Problem: find the biaxial strain in the (001) plane for which the volume per atom of AuSn4 (Ccce) equals 25.554 Å³ within a tolerance of 0.040 Å³. Calculations use r2SCAN in VASP 6.6.1. Consider only -1, 0, +1 and +2 %, since runs at any other setting are not possible here.

A first calculation at -1 % gives 25.230 Å³.

With the value too low, the next setting is chosen on the side indicated by the fact that stretching a crystal usually gives it more volume. This is +1 %, and the result is 25.811 Å³.

From the last two runs, a linear estimate gives +0.1 %. The run at the nearest setting, 0 %, yields 25.535 Å³.

Since this agrees with the target 25.554 Å³ within the tolerance, the search stops here.

The complete sequence of runs is summarized below.

| strain (%) | volume per atom (Å³) |
|---|---|
| -1 | 25.230 |
| 1 | 25.811 |
| 0 | 25.535 |